Among 11 crystals with the wurtzite structure, the one with an elastic constant C13 of 78 GPa, within 8 GPa, is sought. The elastic constant C13 is calculated for one candidate at a time, with PBEsol in the unnamed code.

Values of mean nearest-neighbour distance from earlier calculations are available for all candidates. They are shown here.

| candidate | mean nearest-neighbour distance (Å) |
|---|---|
| GaP | 2.3521 |
| CdSe | 2.6326 |
| TaN | 1.9653 |
| CdTe | 2.8092 |
| WN | 1.9863 |
| BN | 1.5591 |
| GeSn | 2.6430 |
| CdO | 2.1828 |
| LaN | 2.4209 |
| GePb | 2.7314 |
| CdS | 2.5209 |

For crystals with the wurtzite structure, earlier results indicate that a larger mean nearest-neighbour distance mostly goes with a lower elastic constant C13. The candidates are chosen with this in mind.

The search begins with CdSe. It gives 38 GPa. The value is too low. The next candidate, LaN, has a smaller mean nearest-neighbour distance (2.4209 Å). For it, 82 GPa is obtained. The target of 78 GPa is met by this crystal. The search stops here.